**Screening of crystals of space group Amm2 for a set density**

Here, 9 crystals of space group Amm2 are candidates, and the task is to find one whose density is 5.9 g/cm³, within 0.2 g/cm³. Density is calculated for each in turn with PBEsol in Quantum ESPRESSO. Below, the known mean atomic mass is given for each candidate.

```
candidate    mean atomic mass (u)
RbNbS3                      54.91
BaCaZr2O6                   45.59
NaNbS3                      42.42
SiGe7                       67.06
KScPb2O6                    59.44
Hf3Ti3Al2Au                103.33
KNbS3                       45.64
MnFeNi9Pt                   69.51
NaNbO3                      32.78
```

For crystals of space group Amm2, earlier results indicate that the density is mostly higher where the mean atomic mass is higher, which informs the choice of candidate.

Starting with RbNbS3, the density comes out as 3.9 g/cm³. MnFeNi9Pt follows, as its mean atomic mass of 69.51 u is higher and the last result was too low. The result is 10.4 g/cm³. From a linear estimate through the last two results, the target lies near a mean atomic mass of 59.40 u. The closest remaining candidate is KScPb2O6, at 59.44 u, giving 6.4 g/cm³. Across three runs, the search did not find the wanted crystal. Going by the results and the guiding rule, its mean atomic mass ought to be between 54.91 u and 59.44 u. None of the untried candidates is in that range. The closest result came from KScPb2O6, at 6.4 g/cm³.